Identification of a crystal with a specified band gap among crystals of space group C2

This record covers a search among 12 crystals of space group C2 for a band gap of 4.08 eV within 0.20 eV. The band gap of each candidate was calculated individually, using r2SCAN in VASP. The table below records the mean nearest-neighbour distance of each candidate, as obtained in earlier calculations.

```
candidate,mean nearest-neighbour distance (Å)
LuScTa2O8,1.95
ZrHfTi2Si6Ge2,2.61
Mg2CdHg3Te6,2.82
NaIn2CuTe2Se2,2.58
LuScTi2O7,1.89
TaNb2Al2W3,2.60
SiGeSn2Se4S4,2.27
Lu2Y2S5O,2.48
Li7Mn4RhO12,1.96
Y3Sc3Ta2O14,2.05
Zr2Ti2Pt3Si5,2.50
In2Ag2TeS3,2.54
```

Previous results for crystals of space group C2 had shown that a larger mean nearest-neighbour distance was mostly accompanied by a smaller band gap, and the next pick was based on this.

Lu2Y2S5O was calculated first. Its band gap came out at 2.73 eV.

Too low. The next candidate, SiGeSn2Se4S4, had a smaller mean nearest-neighbour distance (2.27 Å) and gave 2.19 eV.

For SiGeSn2Se4S4, the value went the wrong way despite the mean nearest-neighbour distance. Other factors evidently played a part, and the search went on. With the result too low, the search moved to a smaller mean nearest-neighbour distance: LuScTi2O7 (1.89 Å), which gave 4.15 eV.

This crystal fulfilled the target, 4.08 eV, and the search ended after three runs.